Searching crystals that contain sulfur for a given refractive index at 589 nm

One at a time, 13 crystals that contain sulfur are calculated with rev-vdW-DF2 in VASP until one has a refractive index at 589 nm of 5.26, within 0.10.

From earlier calculations, the candidates have the following values of band gap.

```
candidate    structure  band gap (eV)
Hg4Se3S             Cm          0.711
ZrS2          P6_3/mmc          0.000
SnS               Cmcm          0.327
AgAuS2            C2/m          0.000
TiSn3Se7S           Pm          0.000
Lu2S3             Pnma          0.587
ZrS2         CdI2 type          0.740
Sb2S3             Pnma          1.212
SnS2            P6_3mc          1.002
TaS2              R-3m          0.000
Si2Sb2Te3S3         P1          0.632
Hg4Se3S             Pm          0.690
Hg4Se3S             Cc          0.809
```

In earlier results for crystals that contain sulfur, the refractive index at 589 nm was mostly higher where the band gap was larger. This rule, limited to crystals that contain sulfur, informs the selection.

The search starts with Hg4Se3S (Cc), whose refractive index at 589 nm comes out at 4.10.

Below the target, so the search moves to a larger band gap. Sb2S3, with 1.212 eV, gives 5.29.

This is the crystal in question, and the search ends.